Task: find the pressure at which the minimum direct gap of K3IO (Pm-3m) reaches 1.51 eV, within 0.02 eV. Calculations use PBEsol in VASP. Runs can only be made at the following settings: 0, 2, 4 and 6 GPa.

At 0 GPa, the first calculation yields 1.08 eV. Setting 4 GPa was chosen next. The first run, at the end of the available range, had given a value below the target, which leaves only settings on one side. The run with 4 GPa gives 1.39 eV.

The last two runs, joined by a straight line, point to roughly 5.5 GPa. Run at 6 GPa: 1.52 eV. This agrees with the target within tolerance, which ends the search.